## Determination of the share of Cs replaced by K that yields a target lattice parameter a in CsAgO (I4/mmm)

Using VASP at the PBEsol level, we search for the share of Cs replaced by K at which the lattice parameter a of CsAgO (I4/mmm) equals 10.01 Å within 0.02 Å. The set of settings at which runs were possible comprises 0, 25, 75 and 100 % and no others.

A first calculation is made at 75 %, giving 9.81 Å. The result falls short of the target. As the direction of the dependence is not yet known, a further run at 25 % is performed, yielding 10.01 Å. The result agrees with the target of 10.01 Å within the tolerance, which concludes the search.